### Determination of the biaxial strain in the (0001) plane at which Al5InSbN5 (P3m1) attains a prescribed mean nearest-neighbour distance

The biaxial strain in the (0001) plane at which the mean nearest-neighbour distance of Al5InSbN5 (P3m1) attains 1.9901 Å, to within 0.0006 Å, is to be determined. For this purpose, calculations are carried out with PBEsol using the unnamed code. The settings open to calculation are restricted to -2, -1, 0, +1 and +2 %.

A first calculation is made at 0 %, giving 1.9849 Å.

Because the current result is too low and stretching a crystal usually moves its atoms apart, the search proceeds to +1 %. The value found there is 1.9879 Å.

A linear estimate from the last two runs places the target at about +1.7 %. The run is therefore made at +2 %, the nearest available setting, and yields 1.9901 Å.

The deviation from the target of 1.9901 Å is within the tolerance, so the search stops here, after three runs in all.